Which of these 11 crystals that contain molybdenum has a formation energy of −0.311 eV/atom, within 0.040 eV/atom? The formation energy is calculated with r2SCAN+rVV10 in the unnamed plane-wave code, one candidate at a time.

We already have the mean atomic mass for all candidates, as shown here:

| candidate | structure | mean atomic mass (u) |
|---|---|---|
| Ti3W2MoSe12 | P-62m | 86.38 |
| MoTeS | R3m | 85.20 |
| NbW2MoS8 | P-6m2 | 67.75 |
| Ti2MoSe2S4 | P3m1 | 53.10 |
| TaMo | Cmmm | 138.45 |
| VNi4Mo | Pmmm | 63.61 |
| MoTe2 | P6_3mc | 117.05 |
| Pd6MoSi6 | P6/mmm | 69.46 |
| MoO3 | Cmcm | 35.99 |
| Nb2Cr3Mo | R-3m | 72.96 |
| HfNbMo2N4 | P3m1 | 64.92 |

For crystals that contain molybdenum, earlier results point to a rule: a higher mean atomic mass usually means a higher formation energy. That guides the choice of candidates.

Starting with MoO3, we get −2.048 eV/atom. The result is below the target, so the next candidate should have a higher mean atomic mass. MoTe2, with 117.05 u, comes out at −0.298 eV/atom. So this is the crystal we were looking for.